The question is which of 9 point defects in crystals that contain sulfur reaches a change in volume per atom of 0.52 %, within 0.10 %. Candidates are calculated one after another using HSE06+D3 in VASP 6.6.1.

The candidates, with distance to the site's neighbours as known from earlier calculations:

| candidate | crystal structure | defect | mean distance to neighbours (Å) |
|---|---|---|---|
| HgS | P3_221 | 8.33% Cd | 2.493 |
| Sb2AsS2 | C2/m | In-doped, cell of 30 atoms | 2.573 |
| SnS2 | P6_3mc | 5.56% Se | 2.518 |
| Sb2S3 | Pnma | Se-doped, cell of 40 atoms | 2.649 |
| GaS | R-3m | 12.5% Al | 2.339 |
| P2S7 | P-1 | Cl-doped, cell of 36 atoms | 2.624 |
| Bi2Te2S | R-3m | Sb-doped, cell of 35 atoms | 2.976 |
| SiS2 | CdI2 type | 2.08% Se | 2.409 |
| Bi2S2O | P4/nmm | 12.5% Te | 3.020 |

Among point defects in crystals that contain sulfur, a larger distance to the site's neighbours has mostly gone with a larger change in volume per atom in earlier results, so that guides which candidate to try.

GaS with 12.5% Al is calculated first and gives 0.12 %.

That is below the target, so the next candidate should have a larger distance to the site's neighbours: SiS2 with 2.08% Se, whose distance to the site's neighbours is 2.409 Å. It gives 0.50 %.

Close enough to 0.52 %, so this crystal is the one looked for.